We determine at what biaxial strain in the (0001) plane the strain normal to the plane of ZrSiC2 (P6_3mc) comes to -0.7 % within a tolerance of 0.1 %. The calculations are carried out with PBEsol in GPAW. Only the settings -2.4, -1.2, +1.2 and +2.4 % are admissible in the runs, which means that the search proceeds over these values alone.

A first calculation at +2.4 % gives a value of -1.3 %. As the current result is too low and a crystal that is stretched in a plane usually gets thinner across it, the search continues on the side this indicates, with -1.2 %. That run gives 0.6 %. A straight line through the last two runs reaches the target at about +1.3 %. The nearest available setting is +1.2 %, and there the calculation gives -0.7 %. This lies within the tolerance around the target of -0.7 %, so the search ends here after three runs.